**Candidates among crystals of four elements for a set minimum direct gap**

The target is a minimum direct gap of 4.397 eV with a tolerance of 0.100 eV, among 10 crystals of four elements. Calculations use r2SCAN+rVV10 in the unnamed code, one candidate at a time. The calculations start from structures that had already been relaxed with PBE. The mean atomic mass of each candidate is known in advance and given below.

```
candidate	mean atomic mass (u)
BaSrAg4O4 (C2)	72.04
SrCaZr2O6 (Pmm2)	40.61
ZrTi2Pb3O9 (Cmm2)	63.50
Au2BiSbS4 (Cc)	106.61
SnPb4Te2Se3 (R3m)	143.96
ZrTiN2O (Cc)	36.62
SrCdAg4O4 (C2)	69.55
LaYAl2O6 (P4/mmm)	37.78
SrCaHf2O6 (Pmm2)	58.07
PbSbClO2 (Cmcm)	79.28
```

In earlier results on crystals of four elements, the minimum direct gap was mostly smaller for those with a higher mean atomic mass. This trend guides the choice.

We begin with SnPb4Te2Se3. Its minimum direct gap comes out as 0.645 eV.

This is too low, so the next candidate has a lower mean atomic mass: SrCaHf2O6, at 58.07 u. It gives 4.615 eV.

A straight line through the last two results puts the target at a mean atomic mass of about 62.79 u. Of the remaining candidates, ZrTi2Pb3O9 comes nearest (63.50 u) and gives 3.285 eV.

No untried candidate has a mean atomic mass between 58.07 u and 63.50 u, which is where the results and the search rule place the wanted crystal. The search therefore stops here. Of all results, the one for SrCaHf2O6 came closest, with 4.615 eV.